Runs with PBEsol in VASP were made to find the biaxial strain in the (0001) plane at which CdCu7O8 (P3m1) had a volume per atom of 11.490 Å³, within 0.009 Å³. Calculations could be carried out only at -1.5, -1, -0.5 and 0 %.

At -0.5 %, the first run gave 11.545 Å³.

The run left the value too high. As stretching a crystal usually gives it more volume, the setting was moved to -1.5 %, and the result was 11.429 Å³.

A linear estimate from the last two runs put the target at about -0.97 %, so the next run was made at the nearest available setting, -1 %. It gave 11.488 Å³.

This was within the tolerance of the target, and the search ended after three runs.